A search over niobium-doped crystals that contain tungsten for a target change in volume per atom

Here is the question. Which of these 15 niobium-doped crystals that contain tungsten has a change in volume per atom of 0.344 %, within 0.040 %? We calculate the change in volume per atom one candidate at a time, with PET-OMAD-S in UPET.

First, the known values. Earlier calculations give each candidate's distance to the site's neighbours, as listed here.

```json
[
  {"candidate": "IrWO5", "crystal structure": "Amm2", "defect": "Nb-doped, cell of 28 atoms", "mean distance to neighbours (Å)": 1.9812},
  {"candidate": "WSi2", "crystal structure": "I4/mmm", "defect": "Nb-doped, −2.4% biaxial strain in the (001) plane, cell of 27 atoms", "mean distance to neighbours (Å)": 2.6068},
  {"candidate": "Ti3Al2W3C4", "crystal structure": "P-3m1", "defect": "Nb-doped, cell of 48 atoms", "mean distance to neighbours (Å)": 2.1273},
  {"candidate": "TaWSi4", "crystal structure": "Cmmm", "defect": "Nb-doped, cell of 36 atoms", "mean distance to neighbours (Å)": 2.6433},
  {"candidate": "HfWO5", "crystal structure": "Pmma", "defect": "Nb-doped, cell of 28 atoms", "mean distance to neighbours (Å)": 1.9616},
  {"candidate": "ZrAlWC", "crystal structure": "P-6m2", "defect": "Nb-doped, cell of 32 atoms", "mean distance to neighbours (Å)": 2.1841},
  {"candidate": "ZrW2", "crystal structure": "cubic Laves", "defect": "Nb-doped, cell of 24 atoms", "mean distance to neighbours (Å)": 2.7026},
  {"candidate": "WMoO6", "crystal structure": "P4/nmm", "defect": "Nb-doped, cell of 32 atoms", "mean distance to neighbours (Å)": 1.9228},
  {"candidate": "W", "crystal structure": "bcc", "defect": "Nb-doped, cell of 32 atoms", "mean distance to neighbours (Å)": 2.7487},
  {"candidate": "TaW2Mo2C5", "crystal structure": "P3m1", "defect": "Nb-doped, cell of 40 atoms", "mean distance to neighbours (Å)": 2.2299},
  {"candidate": "Ta3WMo3", "crystal structure": "R3m", "defect": "Nb-doped, −2.25% biaxial strain in the (0001) plane, cell of 28 atoms", "mean distance to neighbours (Å)": 2.9322},
  {"candidate": "WTeO6", "crystal structure": "R-3", "defect": "Nb-doped, +1% biaxial strain in the (0001) plane, cell of 32 atoms", "mean distance to neighbours (Å)": 1.9595},
  {"candidate": "WO3", "crystal structure": "P4/ncc", "defect": "Nb-doped, cell of 32 atoms", "mean distance to neighbours (Å)": 1.9812},
  {"candidate": "WMoSi4", "crystal structure": "P2", "defect": "Nb-doped, cell of 36 atoms", "mean distance to neighbours (Å)": 2.6310},
  {"candidate": "TiW2", "crystal structure": "CdI2 type", "defect": "Nb-doped, cell of 27 atoms", "mean distance to neighbours (Å)": 2.7447}
]
```

Earlier results give us a hint for niobium-doped crystals that contain tungsten. Those with a larger distance to the site's neighbours mostly have a smaller change in volume per atom. We let this guide the choice.

We calculate Nb-doped TaW2Mo2C5 first and get 0.448 %. Too high. We move to Nb-doped WSi2, whose distance to the site's neighbours is larger at 2.6068 Å. That gives 0.508 %. The rule of thumb fails for Nb-doped WSi2. Its result is further from the target. The distance to the site's neighbours is only part of the picture. Since the value is too high, a larger distance to the site's neighbours is needed. Nb-doped ZrW2, with 2.7026 Å, gives 0.463 %. The value is above the target. Next comes a crystal with a larger distance to the site's neighbours: Nb-doped W, at 2.7487 Å. Its result is 0.322 %. That result falls inside the tolerance. The search ends here with this crystal, after four runs.